The question for this part of the work was which of 8 crystals of the Cu3Au type that contain silver reaches a bulk modulus of 123 GPa, within 2 GPa. We answered it with r2SCAN calculations in VASP 6.6.1, one candidate after another.

Previous calculations provide the volume per atom for all candidates, which are summarised in the table that follows.

\begin{tabular}{lr}
\hline
candidate & volume per atom (Å³) \\
\hline
NiAg3 & 15.5 \\
Cu3Ag & 13.0 \\
MnAg3 & 17.1 \\
AgPt3 & 15.7 \\
CuAg3 & 15.9 \\
InAg3 & 18.4 \\
CaAg3 & 20.6 \\
Ag3Pt & 16.7 \\
\hline
\end{tabular}

Among crystals of the Cu3Au type that contain silver, a larger volume per atom has generally gone together with a lower bulk modulus in earlier results, so the search was steered accordingly. For Cu3Ag, the first candidate, the bulk modulus turned out to be 145 GPa. With the value above the target, we moved to NiAg3, whose volume per atom of 15.5 Å³ is larger, and found 124 GPa. With this result the sought crystal had been found, and no further candidates were examined.